The aim is to find the isotropic strain at which PtTe2 (P-3m1) has a volume per atom of 24.36 Å³ within 0.10 Å³, using PBEsol calculations in the unnamed code. Runs are available only at -3, -2.5, -1, -0.5, 0, +0.5, +1, +1.5, +2 and +2.5 %.

A first calculation at 0 % yields 23.01 Å³. The last result is too low. Given that a stretched lattice has more volume per atom, the search continues with +2.5 %. The result there is 24.78 Å³. A linear estimate from the last two runs puts the target near +1.91 %. The closest setting available is +2 %, and it yields 24.42 Å³. This is within the tolerance, and the search ends.